Using CP2K with optB88-vdW, several runs were made to find the biaxial strain in the (0001) plane at which ZnSiN2 (R3m) has a volume per atom of 10.49 Å³, allowing a difference of 0.02 Å³. No settings other than -3, -2, -1 and 0 % can be used in the calculations.

The first run, at 0 %, gives 10.81 Å³.

At this stage the value is too high. Since stretching a crystal usually gives it more volume, the search moved to -2 %, and the calculation there gave 10.48 Å³. The result is within the tolerance, so the search is complete after two runs.